Screening crystals of three elements for a target electronic permittivity

The task is to find which of 10 crystals of three elements has an electronic permittivity of 6.3, within 0.1. We shall calculate the electronic permittivity with PBEsol in the unnamed code, taking one candidate after another. Here is the band gap of each candidate, as found in earlier calculations.

\begin{tabular}{lrr}
\hline
candidate & structure & band gap (eV) \\
\hline
KLuS2 & R-3m & 2.1 \\
SrTiO3 & cubic perovskite & 1.9 \\
Y3InO6 & Pc & 3.6 \\
HfTiO4 & I4\_1/a & 3.3 \\
Al2In3P5 & Imm2 & 1.4 \\
TiSiO4 & F-43m & 4.1 \\
SiGeO4 & Cmmm & 3.0 \\
Mg2AsN3 & Cmc2\_1 & 2.6 \\
LiH2N & I-4 & 3.3 \\
CsP4F13 & I-4 & 4.5 \\
\hline
\end{tabular}

Earlier results for crystals of three elements show that those with a larger band gap mostly have a lower electronic permittivity. We use this to guide our choice.

First, SiGeO4: the calculation gives 3.9. The result is below the target, so the next candidate should have a smaller band gap. We choose SrTiO3, with 1.9 eV, and get 6.3. This is within the tolerance, so this crystal is the one we were looking for.